The question here is which of 9 crystals of space group R-3 reaches a band gap of 2.27 eV, give or take 0.20 eV. We calculated the band gap one candidate at a time, using r2SCAN+D3(BJ) in VASP. Earlier calculations give us the formation energy of each candidate, listed in the following table.

```
candidate,formation energy (eV/atom)
Al2O3,-3.3339
SbI3,-0.6486
Ni2PtSe6,-0.3678
SiSbS3,-0.5030
MgGeO3,-2.4485
InGeTe3,-0.2672
VSn2Se6,-0.4869
SiSbTe3,-0.1349
CrGeTe3,-0.3158
```

Our choice was guided by earlier results for crystals of space group R-3, where those with a higher formation energy mostly have a smaller band gap.

1. We started with Ni2PtSe6, which gives 0.00 eV.
2. The result is too low. SbI3, with a formation energy of -0.6486 eV/atom, is a candidate with a lower formation energy, and it gives 2.28 eV.

This crystal fits the target of 2.27 eV, and the search ends after two runs.